The question is at which biaxial strain in the (001) plane the minimum direct gap of CeO2 (fluorite) reaches 2.06 eV, within 0.01 eV. I answer it with r2SCAN calculations in GPAW. The available runs cover 0, +0.75, +1.5 and +2.25 %, with nothing in between.

I start at 0 % and get 2.26 eV. The first run was made at an extreme of the available settings, and the value obtained was too high. Only the settings on one side therefore remain, and +1.5 % is taken next. It gives 2.13 eV. From the last two runs, a linear estimate gives about +2.31 %. The nearest available setting is +2.25 %, and there I get 2.06 eV. This lies within the tolerance, so I stop the search.

You can find every run from above in this table, kept in the order in which I made them.

| strain (%) | minimum direct gap (eV) |
|---|---|
| 0 | 2.26 |
| 1.5 | 2.13 |
| 2.25 | 2.06 |